**Screening films that contain germanium by ionisation energy**

Among 10 films that contain germanium, which one reaches an ionisation energy of 4.66 eV, within 0.20 eV? Calculations with HSE06@PBE in GPAW 26.7.0 go through them one at a time. The structures used here had been relaxed beforehand with a different method, PBE. Here is the band gap for each candidate, taken from earlier calculations.

```
candidate          crystal structure              film  band gap (eV)
Ge2SnTe2Se(11-20)               P3m1             8.5 Å           1.08
SiGe(110)                zinc blende  21.8 Å, H-capped           1.40
CsRbGeF6(110)                  F-43m             9.5 Å           8.11
MgGeO3(001)                     C2/m            11.9 Å           4.19
HfGeO4(001)                   I4_1/a             5.3 Å           5.03
Si2Ge(001)                      C2/m  19.2 Å, H-capped           1.38
SiGeN2O(100)                    P2_1            19.3 Å           4.30
Si2Ge3Sn(100)                 Pmn2_1   8.2 Å, H-capped           1.85
Si5Ge(100)                      Imm2   7.8 Å, H-capped           1.90
GeSnO4(100)                     Cmmm             6.5 Å           2.51
```

Earlier results for films that contain germanium show that those with a larger band gap mostly have a higher ionisation energy, which helps guide the choice.

We start with Si2Ge3Sn(100). Its ionisation energy comes out at 4.97 eV. Above target. Next is SiGe(110), chosen for its smaller band gap (1.40 eV), and it gives 4.80 eV. That matches 4.66 eV closely enough, so this crystal is the one.